**The band gap across crystals that contain nitrogen: looking for a given value**

There are 12 crystals that contain nitrogen to choose from. The target is a band gap of 1.65 eV, with a tolerance of 0.10 eV. The candidates are calculated one after another with G0W0@PBEsol in VASP 6.6.1. These calculations start from structures that had already been relaxed with LDA.

The mean atomic mass does not need to be calculated. The table lists it for every candidate.

```
candidate         mean atomic mass (u)
Sc3BN4 (P3m1)                       25
GaIn2N3 (P-3m1)                     57
Sc2AlInN4 (Pmmm)                    36
Y3InN4 (Cmmm)                       55
InAlN2 (R-3m)                       42
Sc3InN4 (Pmmm)                      38
Ga3AlN4 (P3m1)                      37
Sc3InN4 (Cmmm)                      38
GaInN2 (P-4m2)                      53
AlGa2N3 (P3m1)                      35
AlBN2 (P-4m2)                       16
YAlIn2N4 (P2/m)                     50
```

We use a trend to guide the search. For crystals that contain nitrogen, earlier results link a higher mean atomic mass to a smaller band gap in most cases.

For the first run, I chose Y3InN4. Its calculated band gap is 1.46 eV. The result falls short of the target. The next crystal needs a lower mean atomic mass. GaInN2 fits this with 53 u. Its result is 1.14 eV. For GaInN2, the value went further from the target. This does not fit the rule of thumb. The mean atomic mass alone does not decide the result. I continued the search. Since the value is too low, the search moves to a lower mean atomic mass. The next candidate is YAlIn2N4, with 50 u. It gives 1.07 eV. Against the rule of thumb, YAlIn2N4 moved the result away from the target. This shows that the mean atomic mass is not all that counts. The search is not finished yet. Since the value is too low, the search moves to a lower mean atomic mass. The next candidate is Sc3InN4 (Pmmm), with 38 u. It gives 1.63 eV. The result lies within the tolerance. This crystal is the answer, found after four runs.